At which strain along [100] under uniaxial stress does the Fermi velocity of InCd3 (Immm) reach 11.81 ×10⁵ m/s, within 0.03 ×10⁵ m/s? Calculations with PBE+D3(BJ) in CP2K 2026.2 answer this. The available settings are limited to -1.6, -0.8, 0 and +0.8 %.

The search begins at 0 %, which gives 12.04 ×10⁵ m/s. The result lies above the target. The direction is not yet known from a single run. A second run at −1.6 % gives 12.39 ×10⁵ m/s. A straight line through the last two runs reaches the target near +1.05 %. The nearest available setting is +0.8 %, which gives 11.79 ×10⁵ m/s. This meets the target of 11.81 ×10⁵ m/s. The search took three runs.